# Selection of a crystal from crystals of three elements by its minimum direct gap

The question is which of 9 crystals of three elements has a minimum direct gap of 2.308 eV, within 0.100 eV. The minimum direct gap is calculated for one candidate at a time with LDA in CP2K. Structural relaxation was done separately with PBEsol, and the relaxed structures were used as input. Values of mean atomic mass are known in advance for all candidates and are shown below.

| candidate | mean atomic mass (u) |
|---|---|
| K3GaF6 (Fm-3m) | 30.10 |
| Zn2SeS (P6_3mc) | 60.45 |
| MgZnSe2 (R3m) | 61.91 |
| Si5GeN8 (Cc) | 23.22 |
| Sc2ZnO4 (spinel) | 31.33 |
| CuScO2 (P6_3/mmc) | 35.12 |
| AlGa3O6 (R32) | 33.21 |
| Al3InO6 (R3) | 29.18 |
| Mg2TiO4 (Imma) | 22.92 |

The choice was guided by a trend seen in earlier results for crystals of three elements: a higher mean atomic mass mostly comes with a smaller minimum direct gap.

The first candidate is Si5GeN8, for which a minimum direct gap of 4.438 eV is obtained. Too high a value is obtained, so the search moves to a higher mean atomic mass. CuScO2, at 35.12 u, gives 2.307 eV. The search therefore stops here, since this is the crystal that was sought.